### Finding the strain along [11-20] under uniaxial stress that gives MgCd2AsP (P3m1) the wanted band gap

This memo describes a search for the strain along [11-20] under uniaxial stress at which MgCd2AsP (P3m1) has a band gap of 0.36 eV, within 0.01 eV. Each run is a calculation with SCAN in VASP. Runs are possible at 0, +1.2, +2.4 and +3.6 % and at no other setting.

At 0 %, the first calculation gives 0.53 eV.

The starting setting sat at the edge of what is available, and the value it produced is too high. That leaves only settings on one side. Running +2.4 % next gives 0.32 eV.

The results at 0 % and +2.4 % bracket the target. A run at +1.2 %, between them, gives 0.36 eV.

That is within the accepted range of the target, so the search finishes here.